The question: which of 12 crystals of space group Amm2 has a net spin moment per atom of 0.523 μB, within 0.060 μB? The net spin moment per atom is calculated with PBEsol in the unnamed code, for one candidate at a time. Each candidate's density of states near the Fermi level is already known from earlier work. Here they are.

<table>
<tr><th>candidate</th><th>DOS within 0.2 eV of the Fermi level (states/eV per atom)</th></tr>
<tr><td>CoPdSi</td><td>0.750</td></tr>
<tr><td>LaDyNi2C4</td><td>1.000</td></tr>
<tr><td>Fe3CoAuPd</td><td>0.672</td></tr>
<tr><td>TaMnB2</td><td>0.542</td></tr>
<tr><td>Co7Cu3</td><td>0.798</td></tr>
<tr><td>NbMnB2</td><td>0.598</td></tr>
<tr><td>Co2CuAg3Sn2</td><td>0.774</td></tr>
<tr><td>FeNiB2</td><td>0.456</td></tr>
<tr><td>Fe3CoNiPd</td><td>0.858</td></tr>
<tr><td>VMnB2</td><td>0.693</td></tr>
<tr><td>NbMoO5</td><td>0.283</td></tr>
<tr><td>Mn5FeSn2</td><td>0.801</td></tr>
</table>

We use a rule from earlier results for crystals of space group Amm2. A higher density of states near the Fermi level usually comes with a larger net spin moment per atom. This guides the choice. Our first choice is CoPdSi. The calculation gives 0.189 μB. That is too low. So we pick a crystal with a higher density of states near the Fermi level: Fe3CoNiPd, whose density of states near the Fermi level is 0.858 states/eV per atom. It gives 1.730 μB. The last two results, joined by a straight line, point to a density of states near the Fermi level of roughly 0.773 states/eV per atom. Next: Co2CuAg3Sn2 (0.774 states/eV per atom), result 0.311 μB. Drawing a straight line through the last two results suggests a density of states near the Fermi level of about 0.787 states/eV per atom. Next is Co7Cu3, which comes nearest with 0.798 states/eV per atom. It returns 1.096 μB. The search ends here without a match. The results so far and the rule behind the search suggest that the wanted crystal should have a density of states near the Fermi level between 0.774 states/eV per atom and 0.798 states/eV per atom. None of the untried candidates falls in that range. The closest result was that of Co2CuAg3Sn2, at 0.311 μB.